Task: find the pressure that gave SO2 (Aea2) a lattice parameter c of 5.75 Å, to within 0.04 Å. The calculations were done with HSE06+D3 in VASP. Calculations were limited to the settings 0, 1.5, 3 and 6 GPa.

We began at 0 GPa and obtained 6.28 Å.

Given a value that was too high, and given that pressure usually shortens the lattice parameters, the search moved to 1.5 GPa. The calculation returned 5.91 Å.

The last step went the right way but not far enough, so the next run was made further on, at 6 GPa. It gave 5.51 Å.

A straight line through the last two runs reached the target at about 3.3 GPa. The nearest available setting was 3 GPa, which gave 5.73 Å.

The result was close enough to 5.75 Å, within the tolerance, and the search stopped here.